**Finding the biaxial strain in the (001) plane at which BaSrTi2O6 (Fm-3m) reaches a set density**

I want the biaxial strain in the (001) plane at which BaSrTi2O6 (Fm-3m) has a density of 5.64 g/cm³, to within 0.01 g/cm³. The runs are r2SCAN calculations in VASP. Runs are possible at -0.75, 0, +0.75 and +1.5 % only, so I have to work with those points.

First run at +0.75 %: 5.53 g/cm³.

The last result is too low, and stretching a crystal usually lowers its density. I therefore chose -0.75 % as the next setting. Result: 5.64 g/cm³. This is close enough to 5.64 g/cm³, and the search ends.